At which pressure does the mean nearest-neighbour distance of Si3Ge (Pmm2) reach 2.3382 Å, within 0.0010 Å? We answer this with PBEsol calculations in GPAW 26.7.0. Only 0, 1, 2, 3 and 4 GPa can be chosen as settings for a run.

At 0 GPa, the starting point, the result is 2.3665 Å. At this point the value is too high. Recall that pressure usually brings the atoms closer together. Following this, we move to 2 GPa, which gives 2.3497 Å. The linear estimate from the two latest results is about 3.4 GPa. The closest setting to that is 3 GPa, which gives 2.3419 Å. We moved in the right direction, just not far enough. The next run, at 4 GPa, gives 2.3344 Å. The target of 2.3382 Å falls between the results for 3 GPa and 4 GPa, but both miss it by more than the tolerance. Of the two, 3 GPa is closer, giving 2.3419 Å. Interpolating linearly between them, we would reach 2.3382 Å at about 3.5 GPa.